Here we look for a pressure that brings the lattice parameter c of SnPb2Se3 (P-3m1) to 10.48 Å. The tolerance is 0.01 Å. The runs use PBE in CP2K. Pick from 0, 1, 2, 3 and 4 GPa. Those are the only settings we can run.

At 0 GPa, the first run gives 10.70 Å. The last value was too high. Since pressure usually shortens the lattice parameters, the right move is toward 1 GPa. The result there is 10.63 Å. The linear estimate from the last two runs is about 3.1 GPa. The nearest setting is 3 GPa. There we get 10.50 Å. That step went the right way, but not far enough. The next run is at 4 GPa, further on. It gives 10.45 Å. The settings 3 GPa and 4 GPa are neighbours, and the target of 10.48 Å lies between their results. Neither result is within the tolerance, though. The closest is 3 GPa, with 10.50 Å. A straight line between the two results reaches the target at about 3.4 GPa.

The following table sums up the runs. Rows follow the order in which they were made.

\begin{tabular}{lr}
\hline
pressure (GPa) & c (Å) \\
\hline
0 & 10.70 \\
1 & 10.63 \\
3 & 10.50 \\
4 & 10.45 \\
\hline
\end{tabular}